### The in-plane stress of SrH2 (fluorite) as a function of biaxial strain in the (111) plane

The task is to find the biaxial strain in the (111) plane at which SrH2 (fluorite) has an in-plane stress of -1.6 GPa, to within 0.2 GPa. The calculations use PBE in CP2K. The calculations can be set up for the following settings and no others: -2.4, -1.2, +1.2 and +2.4 %.

The search begins at +1.2 %, with a result of 0.9 GPa. It is known that more stretching needs more tensile stress. The value so far is too high, so the next run uses -1.2 %, with a result of -1.0 GPa. A straight line through the last two points hits the target at about -2.0 %. At -2.4 %, the closest available, we obtain -2.0 GPa. The search ends without a setting inside the tolerance. The results for -2.4 % and -1.2 %, which are neighbours, enclose the target of -1.6 GPa. Of these, -2.4 % comes closest with -2.0 GPa. Drawing a straight line between them gives about -1.9 % for the target.